Using PBEsol in Quantum ESPRESSO, candidates among 10 crystals that contain lithium are calculated one by one until one has a minimum direct gap within 0.10 eV of 2.98 eV.

Given data: the formation energy of every candidate, taken from earlier calculations.

```
candidate	structure	formation energy (eV/atom)
LiBeAs	P4/nmm	-0.495
BaLi4Se2I2	P4/mmm	-1.373
Li6InAuS4	R-3	-0.864
Li5In3O4	Pm	-1.251
Li2TaNbO6	C2/m	-2.662
LiSbBr2F2	Pmn2_1	-1.767
Li5GaTeN2	P4/mmm	-0.504
LiTaCu2S4	P-42m	-0.810
CaLiGeHO4	P2_1	-2.142
Li4SO	P-43m	-1.321
```

Among crystals that contain lithium, a higher formation energy has mostly gone with a smaller minimum direct gap in earlier results, so the search uses this as a guide.

1. Candidate one, CaLiGeHO4, has a minimum direct gap of 4.15 eV.
2. That is too high, so a crystal with a higher formation energy comes next: BaLi4Se2I2, with a formation energy of -1.373 eV/atom. It gives 1.34 eV.
3. A straight line through the last two results puts the target at a formation energy of about -1.822 eV/atom. Of the crystals left, LiSbBr2F2 comes nearest (-1.767 eV/atom) and gives 2.92 eV.

That matches the target of 2.98 eV, and the search stops after three runs.